### Finding the biaxial strain in the (0001) plane at which W2Mo2Se5S3 (P3m1) reaches a target mean nearest-neighbour distance

We sought the biaxial strain in the (0001) plane at which the mean nearest-neighbour distance of W2Mo2Se5S3 (P3m1) reaches 2.4660 Å, within 0.0009 Å, using PBE+D3(BJ) calculations in GPAW 26.7.0. Runs can be carried out only at -1.5, -0.75, 0, +0.75 and +1.5 %, with no intermediate settings.

Starting at +0.75 %, we obtain 2.4736 Å. It is known that stretching a crystal usually moves its atoms apart. As the value reached so far is too high, the search moves to the side this points to, where 0 % gives 2.4685 Å. The value approaches the target but does not yet reach it. Going further, to -0.75 %, gives 2.4639 Å. The search ends without a setting inside the tolerance. The neighbouring settings -0.75 % and 0 % give results on either side of 2.4660 Å, and of these, -0.75 % is the closer, with 2.4639 Å. Linear interpolation between the two gives about -0.41 % for the target.

The table below lists all of the runs described above, in the order in which they were carried out.

| strain (%) | mean nearest-neighbour distance (Å) |
|---|---|
| 0.75 | 2.4736 |
| 0 | 2.4685 |
| -0.75 | 2.4639 |